## A search over strain along [001] under uniaxial stress for a chosen density of HfNb2MoN4 (Cm)

For HfNb2MoN4 (Cm), the question was at which strain along [001] under uniaxial stress its density would equal 10.005 g/cm³, to within 0.009 g/cm³. Runs with PET-MAD-S 1.6 in UPET were made to answer it. Runs were possible at -1.5, -0.75, 0, +0.75 and +1.5 % and at no intermediate or further settings.

The first run, at −1.5 %, gave 10.136 g/cm³. The result up to this point had been too high. As stretching a crystal usually lowers its density, −0.75 % lay on the side that should correct this, and it gave 10.092 g/cm³. A linear estimate from the last two runs put the target at about +0.73 %, so the next run was made at the nearest available setting, +0.75 %. It gave 10.005 g/cm³. Since this fell within the tolerance, the search stopped after three runs.